The goal is the share of Mg replaced by Zn that brings the mean nearest-neighbour distance of MgTe (NiAs type) to 2.9781 Å, within 0.0050 Å. We calculate with r2SCAN in the unnamed plane-wave code. A run is possible at 0, 16.7, 50, 83.3 and 100 %, and at no setting in between or beyond.

At 100 %, the first calculation yields 2.8730 Å. A value that is too low at the outermost setting leaves only one direction open. The search therefore tries 83.3 % next and obtains 2.8785 Å. The direction is right but the step is too small. A run further on, at 16.7 %, gives 2.9422 Å. The last step goes the right way but not far enough, so the next run moves on to 0 %. It gives 2.9746 Å. The result is close enough to the target, and no further run is needed.

The table below lists every run described above, in the order we made them.

| share replaced (%) | mean nearest-neighbour distance (Å) |
|---|---|
| 100 | 2.8730 |
| 83.3 | 2.8785 |
| 16.7 | 2.9422 |
| 0 | 2.9746 |